### Adjusting biaxial strain in the (0001) plane to reach a target density in YTaCu8Ag2 (R3m)

Target: a density of 9.81 g/cm³ for YTaCu8Ag2 (R3m), within 0.02 g/cm³. Setting varied: biaxial strain in the (0001) plane. Method: r2SCAN in VASP. For this question, the choice is limited to -2, -1, 0, +1 and +2 %, since those are the only settings at which runs are possible.

A first calculation at −1 % returns 9.93 g/cm³. The current value is too high, and stretching a crystal usually lowers its density. This points to 0 % as the next setting. The run gives 9.81 g/cm³. This falls inside the tolerance, so no further runs are needed. In total the search took two runs.